The task was to determine at which biaxial strain in the (0001) plane BaZnO2 (P3_121) has a density of 5.74 g/cm³ to within 0.01 g/cm³. I answered it with rigid-ion Morse runs in LAMMPS. Calculations can be carried out at -0.75, 0, +0.75 and +1.5 % and at no other setting.

At 0 %, the first result was 5.71 g/cm³.

At this point the result is too low. I know that stretching a crystal usually lowers its density, so the next setting to try is -0.75 %. It gave 5.74 g/cm³. The result lies within the tolerance of the target, so no further runs are needed.